### Tuning the density of Al2Au (antifluorite) by pressure

The density of Al2Au (antifluorite) should come to 7.912 g/cm³, within 0.020 g/cm³. I search over the pressure, with PBEsol in VASP. I can only run the calculation at 0, 1.5, 3 and 6 GPa.

I start at 0 GPa. It gives 7.711 g/cm³.
Current result: too low. Because pressure raises the density, the next setting is 1.5 GPa. It gives 7.809 g/cm³.
A linear estimate gives about 3.1 GPa. I take 3 GPa, the nearest setting, and get 7.904 g/cm³.
This is close enough to 7.912 g/cm³. The search ends after three runs.